The task is to find, among 9 crystals of space group F-43m, one with a maximum zone-centre phonon frequency without LO shift of 361.32 cm⁻¹ to within 20.00 cm⁻¹. Candidates are calculated one by one with PET-OMat-S in UPET.

The mean atomic mass of each candidate is already known and is listed below.

| candidate | mean atomic mass (u) |
|---|---|
| YZrPt4 | 160 |
| LaMgAlAu | 97 |
| MgAl4CoO8 | 23 |
| KNbCdWO6 | 52 |
| ScZrPt4 | 153 |
| ZnSO4 | 27 |
| InMo4Se8 | 87 |
| LiInCuAu | 96 |
| ScTaV4 | 72 |

Earlier results for crystals of space group F-43m show that those with a higher mean atomic mass mostly have a lower maximum zone-centre phonon frequency without LO shift. This guides the choice of candidate.

The search begins with KNbCdWO6, which gives 753.12 cm⁻¹. The value lies above the target, so LiInCuAu, whose mean atomic mass of 96 u is higher, is calculated next, giving 347.44 cm⁻¹. That result is within the tolerance, and this crystal is therefore the one sought.